Calculations with TPSS, done in VASP 6.6.1, are used to find the biaxial strain in the (001) plane at which the minimum direct gap of BaCu2O2 (I4_1/amd) comes to 1.138 eV, within a tolerance of 0.010 eV. These calculations start from structures that had already been relaxed with r2SCAN. For reference, the available settings are 0, +1, +2 and +3 %, and no others.

Starting at 0 %, the calculation gives 1.391 eV. A value above the target at the outermost setting leaves settings on one side only. The next, +1 %, yields 1.303 eV. From the last two runs, a linear estimate gives roughly +2.9 %. The next run is at +3 %, the nearest available setting, with a result of 1.144 eV. This falls within the tolerance, so the search is complete.